To find a volume per atom of 31.497 Å³ within 0.800 Å³ among 14 crystals that contain indium, candidates are calculated one at a time with PBE in ABINIT. The table gives the known mean atomic mass of each candidate.

```
candidate,structure,mean atomic mass (u)
InP2N3,Cm,36.5
AlIn3N4,Pmm2,53.4
NbIn3,Fm-3m,109.3
In2CdSe4,P-42m,94.0
AlInAs2,P-4m2,72.9
CaAl2In2,Imm2,64.7
AlInO3,R-3c,38.0
AlInP2,P-4m2,50.9
GaInAsP,R3m,72.6
InPb3,Fm-3m,184.1
GaInAg2S4,I-4,66.1
In2SbP,P3m1,95.6
In3SbS4,I-43m,74.3
Ga3InB4O12,R32,28.0
```

For crystals that contain indium, earlier results indicate that the volume per atom is mostly larger where the mean atomic mass is higher. This guides the choice. The first candidate, InP2N3, gives 14.888 Å³. Too low. The next candidate has a higher mean atomic mass: NbIn3, at 109.3 u, gives 22.925 Å³. Since the result is too low, we turn to a higher mean atomic mass and take InPb3 (184.1 u). It gives 31.073 Å³. It is thus the crystal sought, identified after three runs.